Search for a target Fermi velocity among crystals that contain aluminium

This entry documents a search among 10 crystals that contain aluminium for a Fermi velocity of 11.1 ×10⁵ m/s (tolerance 0.3 ×10⁵ m/s), evaluating candidates individually with AM05 in Quantum ESPRESSO 7.5.

Each candidate's volume per atom has already been calculated. The values are given in the table below.

```
candidate     structure  volume per atom (Å³)
Al2CuPt           P-3m1                 15.79
AlFe          CsCl type                 11.45
Al2Au      antifluorite                 18.00
Li2AlPt           F-43m                 13.45
Al2CuAg           P-3m1                 16.50
NbMn2Al         Heusler                 12.98
Li2AlPd           F-43m                 13.77
Al3Ni              R-3m                 14.12
Al2Pt      antifluorite                 17.07
AlPt               R-3m                 14.59
```

In earlier results for crystals that contain aluminium, the Fermi velocity was mostly higher when the volume per atom was larger. This tendency is used to select among the candidates.

Al2Pt is taken first. Its Fermi velocity comes out as 10.0 ×10⁵ m/s. This result is too low. A crystal with a larger volume per atom is therefore next. This is Al2Au, with a volume per atom of 18.00 Å³. It gives 11.0 ×10⁵ m/s. This crystal is the one that was sought, and the search ends here.